This example shows how to search for the thickness of a hydrogen-capped film with (110) faces that brings the minimum direct gap of SiGe (zinc blende) to 2.49 eV, within 0.07 eV. Each run is a PBE0@PBE calculation in GPAW. A separate method, PBEsol, was used to relax the crystal structures before these calculations were run. Each calculation has to use one of the settings listed here: 3.9, 7.8, 11.8 and 15.7 Å.

A first run at 3.9 Å returns 3.54 eV. Our first run sat at one end of the range of settings, and the value it gave was too high. The only way forward is towards the other end, so we try 11.8 Å next and obtain 2.21 eV. Since the target falls between the values at 3.9 Å and 11.8 Å, the next run is at 7.8 Å, in between. This gives 2.49 eV. This is near enough to 2.49 eV, so we stop after three runs.